The aim is the share of Te replaced by Se that brings the lattice parameter b of W3MoTe8 (Pm) to 3.4463 Å, within 0.0100 Å. Calculations with PBE+D3(BJ) in GPAW 26.7.0 answer this. Calculations are available only at 0, 12.5, 62.5, 75 and 100 %.

The first run, at 100 %, gives 3.2803 Å. The first run used an extreme setting and gave a value below the target, so only settings on one side remain. The next is 62.5 %, which gives 3.3353 Å. Right direction, but not far enough. The next run, at 0 %, gives 3.4799 Å. A linear estimate from the last two runs puts the target at about 15 %. The nearest setting available is 12.5 %, which gives 3.4524 Å. This meets the target within tolerance, which ends the search.

All runs described above are listed below in the order in which they were performed.

| share replaced (%) | b (Å) |
|---|---|
| 100 | 3.2803 |
| 62.5 | 3.3353 |
| 0 | 3.4799 |
| 12.5 | 3.4524 |